## Cd2GeSnO6 (R3): setting the minimum direct gap by biaxial strain in the (0001) plane

The question is which biaxial strain in the (0001) plane brings the minimum direct gap of Cd2GeSnO6 (R3) to 2.110 eV, within 0.010 eV. Calculations with HSE06@PBE in GPAW 26.7.0 answer it. All crystal structures come from an earlier relaxation with PBE. The set of possible settings is limited to -1, -0.5, 0, +0.5 and +1 %.

At -0.5 %, the first result is 2.128 eV.
The value is too high, and one run gives no direction. So the next run is at +0.5 %. It gives 2.027 eV.
One result is above the target, the other below: at -0.5 % and +0.5 %. The next run, at 0 %, lies between them. It yields 2.079 eV.
The results for -0.5 % and 0 % straddle 2.110 eV. These settings are neighbours. Neither result is close enough. -0.5 % gives the nearest value, 2.128 eV. A straight line between the two results meets the target near -0.32 %.